### Selecting from crystals that contain titanium by formation energy

The task: find which of 10 crystals that contain titanium reaches a formation energy of -2.799 eV/atom, within 0.090 eV/atom, calculating one candidate at a time with r2SCAN+D3(BJ) in the unnamed code.

The table lists the mean nearest-neighbour distance of each candidate from earlier calculations.

```
candidate     structure  mean nearest-neighbour distance (Å)
Ba2TiSiO6         Fm-3m                                 2.05
TiMoN            I4_1md                                 2.06
Zr2TiSnN4Cl4       Fmm2                                 2.20
Ti2In          P6_3/mmc                                 2.75
Mg2TiSnO6            R3                                 1.97
Ti3NbSi4           Pmmm                                 2.59
Zr3TiAl3Sn           Pm                                 2.89
TiSi2              Fddd                                 2.51
ZrTiSe5S             Pm                                 2.45
TiW3Te4S4            Pm                                 2.52
```

In earlier results for crystals that contain titanium, mean nearest-neighbour distance and formation energy mostly rise together, a larger mean nearest-neighbour distance coming with a higher formation energy. The next candidate is chosen accordingly.

The first result, for TiMoN, is -0.956 eV/atom. This is above the target. A candidate with a smaller mean nearest-neighbour distance should help, and Mg2TiSnO6 has one, at 1.97 Å. Its result is -2.795 eV/atom. Being close enough to -2.799 eV/atom, this crystal ends the search.